# Finding the share of S replaced by P that gives YS (rock salt) a specified mean nearest-neighbour distance

The task is to find the share of S replaced by P at which the mean nearest-neighbour distance of YS (rock salt) reaches 2.785 Å, within 0.004 Å. This is answered by calculations with PBEsol in VASP. Only the settings 0, 25, 50, 75 and 100 % are available for the runs.

A first run is made at 0 %. It gives 2.729 Å. The first run, at the extreme setting, gave a value that was too low, which leaves only one direction open. The run at 50 % comes next and yields 2.762 Å. A linear estimate from the last two results places the target at about 85 %. The closest setting available, 75 %, gives 2.783 Å. This result is acceptable within the tolerance, which ends the search.